Effect of biaxial strain in the (100) plane on the band gap of BiVO4 (I4_1/amd)

This search finds the biaxial strain in the (100) plane that brings the band gap of BiVO4 (I4_1/amd) to 2.46 eV, with a tolerance of 0.01 eV. All runs were done with PBEsol in VASP. For this question, the choice is limited to -1.6, -0.8, 0, +0.8 and +1.6 %, since those are the only settings at which runs are possible.

We start at 0 %. This gives 2.50 eV.

That is too high, and a single run does not tell us which way to move. A second run at -0.8 % gives 2.46 eV.

That meets the target within the tolerance, which ends the search after two runs.